The strain along [110] under uniaxial stress is varied until the product of resistivity and mean free path of CoSi2 (fluorite) equals 9.11 ×10⁻¹⁶ Ω m² to within 0.01 ×10⁻¹⁶ Ω m². Each run is a calculation with PBEsol in the unnamed code. Runs can be carried out at -1, 0, +1 and +2 % only.

At +1 %, the starting point, the calculation returns 9.23 ×10⁻¹⁶ Ω m².

The target has been exceeded. A second point is needed to determine the direction, so a run at +2 % follows, giving 9.28 ×10⁻¹⁶ Ω m².

A straight line through the last two runs reaches the target at about -1.4 %. The nearest available setting is -1 %, which gives 9.11 ×10⁻¹⁶ Ω m².

This is sufficiently close to 9.11 ×10⁻¹⁶ Ω m², and the search concludes at this point.